Aim: the biaxial strain in the (100) plane that brings the density of ZrTiI8 (C2) to 5.22 g/cm³, within 0.01 g/cm³. Method: PBE+D3(BJ) in VASP 6.6.1. The set of settings I can compute is fixed to -1.5, -1, -0.5 and 0 %, and no other setting can be checked.

At 0 %, the first calculation yields 5.09 g/cm³. The last run left the value too low. Given that stretching a crystal usually lowers its density, the next setting should be −0.5 %. With it I get 5.13 g/cm³.

From a straight line through the last two results, I expect the target near −1.62 %. At −1.5 %, the nearest setting I can use, the result is 5.22 g/cm³. The result lies within the tolerance. I end the search after three runs.